## Finding the biaxial strain in the (10-10) plane at which Si7Ge3Sn4 (R3m) reaches the wanted density

For Si7Ge3Sn4 (R3m), the aim is to find the biaxial strain in the (10-10) plane at which the density becomes 4.206 g/cm³, within 0.010 g/cm³. This was done with PBEsol, using the unnamed code. I should say that runs are possible at 0, +1, +2 and +3 % and at nothing in between.

The first setting tried was 0 %, and it gave 4.343 g/cm³. The value so far is too high. Since stretching a crystal usually lowers its density, the next setting belongs on the side that corrects this, so I tried +1 %, which gives 4.287 g/cm³. The linear estimate from the two latest runs is about +2.4 %. At +2 %, the nearest setting available, the result was 4.232 g/cm³. The result moved towards the target but didn't reach it, so I went on to +3 %, which gave 4.178 g/cm³. Neither +2 % nor +3 % gives a result within the tolerance, although they are neighbouring settings and 4.206 g/cm³ lies between their results. Of the two, +2 % comes closest, at 4.232 g/cm³. Drawing a straight line between the two results puts the target at about +2.5 %.